For NbWTe4 (P-6m2), the biaxial strain in the (0001) plane giving an in-plane stress of 1.515 GPa, to within 0.300 GPa, was sought through a series of calculations with rev-vdW-DF2 in VASP. Calculations could be carried out only at -2, -1, +1 and +2 %.

The first run, at -2 %, gave -2.788 GPa. It was known that more stretching needs more tensile stress. As the value was too low, +1 % was chosen next, and it gave 1.309 GPa. With this value inside the tolerance, the search was complete after two runs.